Search among crystals that contain phosphorus for a specified Young's modulus

A crystal with a Young's modulus of 27.0 GPa, within a tolerance of 3.0 GPa, is sought among 15 crystals that contain phosphorus. Calculations are performed one crystal at a time, with PET-MAD-S 1.6+D3(BJ) in UPET 0.3.1.

Values of formation energy from earlier calculations are given for all candidates in the following table.

```
candidate             formation energy (eV/atom)
As4P3Br3 (Cm)                              -0.12
Al4AsP3 (P-43m)                            -0.68
Al7InAs2P6 (C2)                            -0.64
Al2InP3 (I-4m2)                            -0.58
TaNbP2 (C2)                                -1.11
Al6Ga2P7N (Cm)                             -0.66
Al6SbAsP4 (Pm)                             -0.57
In6As5P (P3m1)                             -0.36
In3As2P (P3m1)                             -0.36
Al7GaP8 (R3m)                              -0.69
Al4AsP3 (Pm)                               -0.68
AlGaIn6Sb6P2 (Imm2)                        -0.22
LiHgP (half-Heusler)                       -0.35
ZnAlPS (R3m)                               -0.90
AlGa2In3P6 (Cm)                            -0.44
```

Earlier results for crystals that contain phosphorus show that those with a higher formation energy mostly have a lower Young's modulus. This is used to guide the choice of candidates. A first calculation for Al7GaP8 gave a Young's modulus of 121.4 GPa. As the last result is too high, AlGaIn6Sb6P2, with a higher formation energy (-0.22 eV/atom), was calculated next and gave 59.8 GPa. To bring the value down, the search moved to a higher formation energy: As4P3Br3, with -0.12 eV/atom, gave 25.7 GPa. The value falls within the tolerance, so the search was stopped at this crystal.